Pressure and the lattice parameter a of Cd2HgSeS2 (P3m1)

This search looked for the pressure that brought the lattice parameter a of Cd2HgSeS2 (P3m1) to 4.221 Å, within 0.003 Å, using PBE calculations in VASP. Runs were possible only at 0, 0.5, 1, 1.5 and 2 GPa.

The starting point was 0 GPa, where the value came out as 4.277 Å.

At this point the result was too high. It is known that pressure usually shortens the lattice parameters, so the search moved to 1 GPa. This gave 4.249 Å.

From the last two runs, a linear estimate placed the target near 2.00 GPa. The closest setting that could be used was 2 GPa, where the value was 4.223 Å.

This met the target within the tolerance. In all, three runs were made.